# Crystals of space group R32 that contain selenium screened by mean nearest-neighbour distance

This search goes through 11 crystals of space group R32 that contain selenium to find a mean nearest-neighbour distance of 2.5245 Å, within 0.0200 Å. One candidate is calculated at a time, using PBEsol in VASP.

The mean atomic mass is already known for every candidate:

```
candidate   mean atomic mass (u)
NaLiTa2Se6                    87
Ni3SeS                        57
VAlSe3                        63
GaInSe3                       84
CsLiNb2Se6                    80
LaYAl2Se6                     76
YAlSe3                        71
Mg3Zn3Se5O                    57
Fe4Se3S3                      56
AlGaSe3                       67
KLiNb2Se6                     71
```

Previous results for crystals of space group R32 that contain selenium suggest a link: a higher mean atomic mass mostly comes with a larger mean nearest-neighbour distance. The choice of candidates follows this.

1. The first calculation, for LaYAl2Se6, gives 2.5883 Å.
2. Since the value is too high, YAlSe3 is chosen next for its lower mean atomic mass, 71 u. It gives 2.6252 Å.
3. The rule of thumb fails for YAlSe3, whose result moved away from the target. The mean atomic mass is only part of the picture. The search goes on. Since the value is too high, AlGaSe3 is chosen next for its lower mean atomic mass, 67 u. It gives 2.5256 Å.

This crystal meets the target, which ends the search after three runs.